This memo tracks a search over 9 crystals of space group P6_3/mmc. Target maximum zone-centre phonon frequency without LO shift: 181.2 cm⁻¹, within 20.0 cm⁻¹. Runs use MACE-MPA-0 in MACE 0.3.16, one crystal at a time.

The table lists the volume per atom for each candidate, from earlier calculations.

```
candidate  volume per atom (Å³)
CaInAs                    25.87
MgAg2Pb                   23.27
InAuO2                    15.57
InAgO2                    15.57
Ti2In                     18.52
Ta3C2                     13.23
Li9Pb4                    20.54
InCuO2                    14.40
TaB2                       9.74
```

Earlier results for crystals of space group P6_3/mmc show that a larger volume per atom mostly goes with a lower maximum zone-centre phonon frequency without LO shift. This guides the choice.

Start: InAuO2, with a maximum zone-centre phonon frequency without LO shift of 561.3 cm⁻¹.

Above target. Next candidate: CaInAs, whose volume per atom is larger at 25.87 Å³. Result: 194.5 cm⁻¹.

This is the crystal that was looked for. The search ends after two runs.